**Selection by formation energy among crystals that contain niobium**

From a set of 9 crystals that contain niobium, a crystal with a formation energy of -1.0873 eV/atom, within 0.0300 eV/atom, is to be found by successive rVV10 calculations with VASP.

Earlier calculations provide the volume per atom of every candidate, and these values are collected below.

\begin{tabular}{lr}
\hline
candidate & volume per atom (Å³) \\
\hline
NbSnSe2S2 (P-3m1) & 23.097 \\
NbFeS4 (P-6m2) & 18.428 \\
Nb3MoS8 (Imm2) & 19.705 \\
Ta2NbVN4 (Pmm2) & 10.697 \\
Nb2SO3 (Pm) & 15.134 \\
NbReMo2S8 (P-6m2) & 18.911 \\
NbSbSe4 (P-6m2) & 25.224 \\
Nb2WMoSe6S2 (Pmm2) & 21.488 \\
NbMoTe4 (P2\_1/m) & 27.120 \\
\hline
\end{tabular}

Earlier results for crystals that contain niobium show that a larger volume per atom mostly goes with a higher formation energy, and this trend is used to guide the choice of candidates.

Calculation of the first candidate, NbMoTe4, gives -0.2583 eV/atom.

The result lies above the target, and the next candidate is therefore Nb3MoS8, whose volume per atom is smaller at 19.705 Å³. A value of -1.1033 eV/atom is obtained.

This crystal is therefore the one sought, and the search was ended after two runs.